We have 10 crystals that contain titanium, and we want to find one with a formation energy of −0.6762 eV/atom, within 0.1000 eV/atom. The formation energy is calculated with PBE in CP2K 2026.2, one candidate at a time. For each candidate, the mean nearest-neighbour distance is already known from earlier calculations. The table that follows lists them.

| candidate | mean nearest-neighbour distance (Å) |
|---|---|
| HfTiGe2 (R-3m) | 2.640 |
| Ti2CN (Cm) | 2.128 |
| HfTi2NbSi4 (Pmmm) | 2.605 |
| TiSnS4 (I-4m2) | 2.451 |
| Zr3TiO8 (I-42m) | 1.995 |
| Sr3HfTiSnO9 (Amm2) | 2.150 |
| HfTiWN3 (P3m1) | 2.176 |
| HfTi2VO8 (Pm) | 1.844 |
| TiW2 (CdI2 type) | 2.734 |
| Ti3CoPt2Si2Ge (Amm2) | 2.441 |

When we choose among the candidates, a pattern from earlier results helps. In crystals that contain titanium, those with a larger mean nearest-neighbour distance mostly also have a higher formation energy.

We start with HfTi2VO8, whose formation energy comes out as −2.9605 eV/atom. Too low, so next comes Ti3CoPt2Si2Ge with a larger mean nearest-neighbour distance of 2.441 Å, giving −0.8138 eV/atom. If we draw a straight line through the last two results, it reaches the target at a mean nearest-neighbour distance of roughly 2.479 Å. The closest remaining candidate is TiSnS4 (2.451 Å), which gives −0.6068 eV/atom. Because this result is within the tolerance, this crystal is the one we were looking for.